# Isotropic strain needed for a target minimum direct gap of BeTe (zinc blende)

Which isotropic strain brings the minimum direct gap of BeTe (zinc blende) to 3.61 eV, within 0.01 eV? Calculations with LDA, done in the unnamed code, settle this. The available settings are -2, -1.5, 0 and +1 %. No other setting can be run.

The search starts at 0 %. The result is 3.59 eV.

The value is too low. One run does not show the direction. A second run at −2 % gives 3.53 eV.

A straight line through the last two runs reaches the target at about +0.67 %. The nearest available setting is +1 %. It gives 3.61 eV.

The result is close enough to the target. No further run is needed.